Here we ask which of 11 sheets that contain selenium comes within 0.03 eV of a minimum direct gap of 0.84 eV. Calculations with rev-vdW-DF2 in VASP are run for one candidate after another. Earlier calculations give us a starting point: the mean nearest-neighbour distance of each candidate, shown in the table below.

```
candidate                       form  mean nearest-neighbour distance (Å)
W2MoSe2S4                   2 layers                                 2.44
WMoTeSe3                single layer                                 2.57
WTeSe         turned 180°, Te over W                                 2.62
Pt3Se4S2                    2 layers                                 2.45
HgPbSe2                 single layer                                 2.73
Ga2InTeSe2              single layer                                 2.55
GeSnSeS                     4 layers                                 2.57
GaSb3Te2SeS3            single layer                                 2.67
Ga2TeSe         parallel, Te over Ga                                 2.52
Pt2SnSe4S2                  2 layers                                 2.48
Pd2TeSe3                single layer                                 2.47
```

For sheets that contain selenium, earlier results point to an opposite trend: a larger mean nearest-neighbour distance mostly means a smaller minimum direct gap. That trend guides our choice.

First up is W2MoSe2S4. Its minimum direct gap is 1.63 eV. The value lies above the target, so we turn to WTeSe, whose mean nearest-neighbour distance of 2.62 Å is larger. It comes out at 0.86 eV. With that, this crystal meets the target of 0.84 eV, and no further candidates need checking.